Among 12 crystals that contain cobalt, the search looks for a degree of spin polarisation near the Fermi level of 15.7 %, within 2.0 %. Each candidate receives its own calculation with LAK in VASP 6.6.1. The crystal structures come from an earlier relaxation with a different method, r2SCAN.

The candidates and their known mean atomic masses are as follows.

| candidate | structure | mean atomic mass (u) |
|---|---|---|
| Co5Pd | P-3m1 | 66.85 |
| AlCoAg | half-Heusler | 64.59 |
| InCoAgAu | F-43m | 119.65 |
| AlCoCu | half-Heusler | 49.82 |
| Mg2Co3Pt3C2 | P-4m2 | 83.47 |
| CoPtMo2 | P3m1 | 111.48 |
| ZrCoF6 | Fm-3m | 33.02 |
| CoRuMo2 | P3m1 | 87.98 |
| Co7Ni | Pmm2 | 58.90 |
| CoNiPt2 | P3m1 | 126.95 |
| Mg2Fe3Co3C2 | P-4m2 | 41.70 |
| InCo2 | P6_3/mmc | 77.56 |

Earlier results for crystals that contain cobalt show that those with a higher mean atomic mass mostly have a lower degree of spin polarisation near the Fermi level. This guides the choice of candidates.

AlCoCu comes first and gives 58.8 %.

Since the value lies above the target, the search picks CoRuMo2, whose mean atomic mass of 87.98 u is higher. It gives 14.4 %.

This crystal meets the target of 15.7 %, so no further candidate follows.